For CuAuSn2 (R3), the biaxial strain in the (0001) plane that brings the density to 9.31 g/cm³ within 0.02 g/cm³ was sought through calculations with PBE in VASP. Calculations can be performed only at the following settings: -1, 0, +1 and +2 %.

The search was begun at +1 %, where 9.43 g/cm³ was obtained.

Because stretching a crystal usually lowers its density, a value that is too high indicates on which side the next setting should lie. Accordingly, +2 % was tried, with a result of 9.30 g/cm³.

The value agrees with the target of 9.31 g/cm³ within the tolerance, and the search was therefore stopped after two runs.